The task is to find, among 12 sheets that contain selenium, a crystal with a work function of 5.818 eV within 0.040 eV. We calculate one candidate after another with optB88-vdW, using CP2K.

Earlier calculations give the mean nearest-neighbour distance of each candidate, as listed below.

\begin{tabular}{lrr}
\hline
candidate & form & mean nearest-neighbour distance (Å) \\
\hline
HfSnSe4 & single layer & 2.711 \\
TaSe2 & single layer & 2.617 \\
ReWSe4 & single layer & 2.542 \\
ZrHfTe2Se2 & single layer & 2.762 \\
ZrSnSe4 & single layer & 2.735 \\
TiSe2 & 3 layers & 2.570 \\
ZrHfSn2Se8 & single layer & 2.716 \\
NbSe2 & single layer & 2.628 \\
HfWSe4 & single layer & 2.603 \\
NbSnSe4 & single layer & 2.660 \\
NbMoSe4 & single layer & 2.580 \\
NbPtSnSe5S & single layer & 2.563 \\
\hline
\end{tabular}

Earlier results for sheets that contain selenium show that those with a larger mean nearest-neighbour distance mostly have a larger work function. I use this to guide the choice.

Our first calculation treats HfSnSe4 and gives a work function of 6.091 eV.

This is above the target, so we pick a crystal with a smaller mean nearest-neighbour distance next: NbSnSe4, with a mean nearest-neighbour distance of 2.660 Å. It gives 5.804 eV.

This matches 5.818 eV within the tolerance, so the search ends here after two runs.